# Which biaxial strain in the (001) plane brings CoNiPdPt (Pm) to the wanted density

I searched for the biaxial strain in the (001) plane at which the density of CoNiPdPt (Pm) is 13.15 g/cm³, give or take 0.01 g/cm³, using PET-OMat-S in UPET. Keep in mind that the calculations can only be done at -1, -0.5, 0, +0.5 and +1 %.

The first run, at 0 %, gave 13.09 g/cm³. With the current value too low, and given that stretching a crystal usually lowers its density, the sensible next step was −0.5 %. It produced 13.15 g/cm³. With that, the target of 13.15 g/cm³ is met within the tolerance, and the search is done.